A volume per atom of 13.0 Å³, within 0.2 Å³, is sought among 13 crystals that contain hafnium. Candidates are calculated one after another with r2SCAN in the unnamed plane-wave code. The table below gives the known mean atomic mass of every candidate.

| candidate | structure | mean atomic mass (u) |
|---|---|---|
| HfSnO4 | P2_1/c | 60.2 |
| MgHfO3 | R3c | 50.2 |
| HfSi2GeO8 | I-4m2 | 36.3 |
| HfN | NiAs type | 96.2 |
| HfSi4C5 | P3m1 | 35.1 |
| Hf2Ti2NbN5 | Imm2 | 61.6 |
| HfTi2MoN4 | Pmm2 | 53.3 |
| Ba2Sr2HfTi2NbO12 | P-4m2 | 50.5 |
| HfO | P-62m | 97.2 |
| SrHfTiPbO6 | I-4 | 61.7 |
| Hf3N2 | R-3m | 112.7 |
| ZrHf2C3 | P-3m1 | 80.7 |
| Ba3Hf2PbO9 | P4/mmm | 74.7 |

Earlier results for crystals that contain hafnium show that those with a higher mean atomic mass mostly have a larger volume per atom. This trend guided the choice of candidates. The first calculation, for Ba3Hf2PbO9, gives 14.9 Å³. The result is too high. The next crystal, HfSi2GeO8, has a lower mean atomic mass of 36.3 u. It yields 10.1 Å³. By a linear estimate, the target lies at a mean atomic mass of about 59.5 u. The nearest candidate left is HfSnO4 (60.2 u). It gives 12.4 Å³. The last two results define a straight line. It reaches the target near a mean atomic mass of 66.4 u. SrHfTiPbO6, with 61.7 u, is closest. It yields 12.9 Å³. This crystal is the one sought. The search needed four runs in total.